**Determination of the pressure required for a given mean nearest-neighbour distance of Ga2InBN4 (Cm)**

Calculations with PBEsol, carried out in the unnamed plane-wave code, are used to find the pressure at which Ga2InBN4 (Cm) has a mean nearest-neighbour distance of 1.7611 Å, to within 0.0020 Å. At settings other than 0, 5, 10 and 20 GPa, no runs could be done.

A first run is made at 0 GPa. It gives 1.7736 Å.

The current result is too high, and pressure usually brings the atoms closer together. This fixes the side on which the next setting is chosen. At 5 GPa the calculation gives 1.7618 Å. This lies within the tolerance, and the search ends after two runs.